**Biaxial strain in the (001) plane as a control on the band gap of ZnS (zinc blende)**

Using HSE06 in VASP, we look for the biaxial strain in the (001) plane that brings the band gap of ZnS (zinc blende) to 3.501 eV, within 0.002 eV. PBEsol supplies the relaxed structures on which these calculations rest. We restrict the search to -2, -1, 0, +1 and +2 %, since these are the only settings at which a run is possible.

We begin at 0 %, which gives 3.493 eV. We fall short of the target, but one point does not tell us which way to move. A second run at −1 % gives 3.502 eV. With this value inside the tolerance, the search is complete after two runs. Between the runs, an interpolation places exactly 3.501 eV at about −0.89 %.